Strain along [010] under uniaxial stress at which HfS3 (P2_1/m) attains the wanted volume per atom

For HfS3 (P2_1/m), the strain along [010] under uniaxial stress giving a volume per atom of 20.326 Å³ within 0.008 Å³ is located with rev-vdW-DF2 calculations in VASP. Only -0.5, 0, +0.5 and +1 % are supported as settings for new runs.

The first run, at 0 %, gives 20.233 Å³. It is known that stretching a crystal usually gives it more volume. With the current value too low, +0.5 % was therefore chosen next, and 20.279 Å³ was obtained. A straight line through the last two runs reaches the target at about +1.01 %. The nearest available setting is +1 %, which gives 20.330 Å³. The target of 20.326 Å³ is thus met within the tolerance, and the search is concluded after three runs.